**Sc2InN3 (P-3m1): adjusting the strain along [0001] under uniaxial stress to set the minimum direct gap**

Runs with LDA in GPAW 26.7.0 were used to locate the strain along [0001] under uniaxial stress at which the minimum direct gap of Sc2InN3 (P-3m1) equals 2.108 eV to within 0.010 eV. The set of possible settings is fixed: -2, -1, 0, +1 and +2 %.

Starting at -2 %, the result is 2.147 eV. The first result, taken at the outermost setting, exceeded the target. The search can only move one way from there, so 0 % followed, giving 2.035 eV. The straight line through the two most recent points crosses the target at about -1.3 %. Running at -1 %, the nearest option, gives 2.104 eV. That meets the target within the tolerance, and the search ends there.